# Which of the crystals of space group I-4m2 that contain germanium has the maximum zone-centre phonon frequency without LO shift we want

We search 11 crystals of space group I-4m2 that contain germanium for a maximum zone-centre phonon frequency without LO shift of 408 cm⁻¹, within 10 cm⁻¹, calculating one candidate at a time with LDA in CP2K 2026.2. The table gives the mean atomic mass of each candidate, which we know from the start:

| candidate | mean atomic mass (u) |
|---|---|
| GeBiSbSe4 | 103 |
| Si3GeC2 | 30 |
| Ge4Sn | 82 |
| Si2Ge3Sn | 65 |
| SiGe5 | 65 |
| SiGe | 50 |
| GeBiSbTe4 | 131 |
| SiGe4 | 64 |
| Si5Ge | 36 |
| GeBiSbS4 | 76 |
| GeSn | 96 |

We lean on a trend from earlier results. In crystals of space group I-4m2 that contain germanium, the ones with a higher mean atomic mass mostly show a lower maximum zone-centre phonon frequency without LO shift, and that tells us where to look. We begin with Ge4Sn and get 278 cm⁻¹. That is too low, so we pick a crystal with a lower mean atomic mass: SiGe4, at 64 u, which gives 406 cm⁻¹. That is the one we want, so we stop the search after two runs.